Calculations with PET-OMAD-S in UPET 0.3.1 are used to find the share of Ge replaced by C at which the Poisson's ratio of Si4Ge5Sn (Cm) comes to 0.2397, within 0.0050. For this question, results can be obtained at 20, 60, 80 and 100 % only.

A first run was made at 80 %, giving 0.2248. This value is too low, and from a single run the direction of the correction cannot be told, so a second run was made at 20 %. It gave 0.2703. The linear estimate based on the last two runs is about 60 %. Since 60 % is the nearest available setting, it was chosen, giving 0.2503. With 60 %, the closest result of 0.2503 is obtained, but it is not within the tolerance. The target of 0.2397 is enclosed by the results for the neighbouring settings 60 % and 80 %. If a straight line is drawn between these two results, the target is reached at about 68 %.

For reference, the runs are tabulated below in the sequence in which they were performed.

```
share replaced (%),Poisson's ratio
80,0.2248
20,0.2703
60,0.2503
```